Calculations at the rev-vdW-DF2 level with CP2K were used to find the share of W replaced by V for which the maximum gap near the Fermi level of WS2 (R3m) equals 0.867 eV to within 0.010 eV. Runs can be performed only at the settings 0, 8.33, 14.29 and 25 %, and no intermediate values are accessible.

A first run at 25 % gave 0.741 eV. The first run was performed at an end of the range of settings and fell short of the target. The remaining candidates therefore lay on one side only, and the calculation was repeated with 8.33 %, giving 0.910 eV.

From a straight line through the two most recent points, the target is expected at about 12.6 %. The run at 14.29 %, the nearest available setting, yielded 0.872 eV. With this value, the target is reproduced within the tolerance, and the search was terminated.